# Picking one of the crystals that contain germanium by its effective hole mass

Question: which of 12 crystals that contain germanium reaches an effective hole mass of 0.5 mₑ, within 0.1 mₑ? Candidates are taken one by one and calculated with LDA in SIESTA 5.4.2. Structural relaxation was done first, with r2SCAN, and the calculations here were run on the resulting structures. The minimum direct gap of each candidate is known from earlier calculations:

```json
[
  {"candidate": "Ge2PbTe2Se (Cm)", "minimum direct gap (eV)": 0.639},
  {"candidate": "Si3GeO8 (Pmmm)", "minimum direct gap (eV)": 3.818},
  {"candidate": "Hf4NiPt3Ge4 (R3m)", "minimum direct gap (eV)": 1.332},
  {"candidate": "Si7Ge (Cm)", "minimum direct gap (eV)": 0.802},
  {"candidate": "Cs3AuGe4 (Pmmn)", "minimum direct gap (eV)": 1.035},
  {"candidate": "SiGe2SnO8 (Cmmm)", "minimum direct gap (eV)": 1.626},
  {"candidate": "ZrHfGe2O8 (P2)", "minimum direct gap (eV)": 2.945},
  {"candidate": "HfGeN2O (Cc)", "minimum direct gap (eV)": 3.409},
  {"candidate": "Ti4NiPt3Ge4 (R3m)", "minimum direct gap (eV)": 1.212},
  {"candidate": "GeO2 (Pbca)", "minimum direct gap (eV)": 1.829},
  {"candidate": "Mg2GeSnO4 (Cm)", "minimum direct gap (eV)": 2.210},
  {"candidate": "GeC3O8 (C2)", "minimum direct gap (eV)": 4.236}
]
```

For crystals that contain germanium, earlier results suggest that minimum direct gap and effective hole mass rise together: a larger minimum direct gap usually means a larger effective hole mass. This is how the candidates are chosen.

For ZrHfGe2O8, the first candidate, the result is 1.6 mₑ.

That is above the target, so the next candidate has a smaller minimum direct gap: GeO2, at 1.829 eV. It gives 4.4 mₑ.

For GeO2 the value went the wrong way. This shows that minimum direct gap is only a rough guide, and the search continues. Since the value lies above the target, we take Ge2PbTe2Se, whose minimum direct gap is smaller at 0.639 eV. Its result is 0.3 mₑ.

A linear estimate through the last two points gives a minimum direct gap of about 0.697 eV. The remaining crystal closest to that is Si7Ge, at 0.802 eV. It comes out at 0.2 mₑ.

The calculation for Si7Ge moved away from the target. The minimum direct gap does not decide everything, and the search continues from here. Since the value lies below the target, we take Cs3AuGe4, whose minimum direct gap is larger at 1.035 eV. Its result is 0.4 mₑ.

That matches the target 0.5 mₑ within the tolerance, and the search ends after five runs.